Lattice parameter c of NbN (WC type) versus pressure: search for a target value

Runs with PBE in CP2K determine at which pressure the lattice parameter c of NbN (WC type) comes to 2.8709 Å, within 0.0010 Å. Results can be obtained for 0, 3, 6, 9 and 12 GPa, but not for intermediate or other settings.

A first run at 0 GPa gives 2.8831 Å. Because pressure usually shortens the lattice parameters, a value that is too high points to the next setting, 6 GPa. It gives 2.8680 Å. The target lies between the results at 0 GPa and 6 GPa, so 3 GPa is tried next. It gives 2.8754 Å. Settings 3 GPa and 6 GPa are neighbours, and their results lie on either side of the target, 2.8709 Å. Neither is within tolerance, so no setting qualifies. The closest result is 2.8680 Å, for 6 GPa, and a straight line between the two reaches the target at about 4.8 GPa.